## Matching a target effective hole mass among crystals that contain gallium

Target: an effective hole mass of 0.978 mₑ, within 0.030 mₑ. Candidates: 11 crystals that contain gallium. Method: PBEsol in VASP, one calculation per candidate.

Each candidate's band gap is available from earlier work, summarised here:

\begin{tabular}{lrr}
\hline
candidate & structure & band gap (eV) \\
\hline
AlGaBP3 & Imm2 & 0.6 \\
Li4Al3GaO8 & P1 & 4.5 \\
TaGaO4 & I4\_1/amd & 3.7 \\
Al3Ga2InAs2P4 & Cm & 1.2 \\
ScAlGa2N4 & P3m1 & 2.6 \\
ScAlGaInAs4 & Pm & 0.6 \\
Ga3AlN4 & R3m & 2.1 \\
Al2GaIn3As4P2 & Pm & 0.4 \\
Sc2AlGa4InAs8 & Pm & 0.5 \\
Y3AlGa2In2N8 & C222 & 0.8 \\
Al2Ga4As5P & Cm & 0.9 \\
\hline
\end{tabular}

Previous results for crystals that contain gallium point to a simple pattern. Where the band gap is larger, the effective hole mass is mostly larger as well, and the search follows that.

For the first candidate, Sc2AlGa4InAs8, the calculated effective hole mass is 0.205 mₑ. Below target. Next is Al3Ga2InAs2P4, chosen for its larger band gap (1.2 eV), and it gives 0.273 mₑ. That is too low, so a crystal with a larger band gap is next: Ga3AlN4, whose band gap is 2.1 eV. It gives 0.457 mₑ. Too low, so the next pick has a larger band gap. That is ScAlGa2N4, at 2.6 eV, and it comes out at 0.783 mₑ. The result is below the target. Moving to a larger band gap, we try TaGaO4 (3.7 eV), which gives 0.964 mₑ. This crystal meets the target, so the search is done.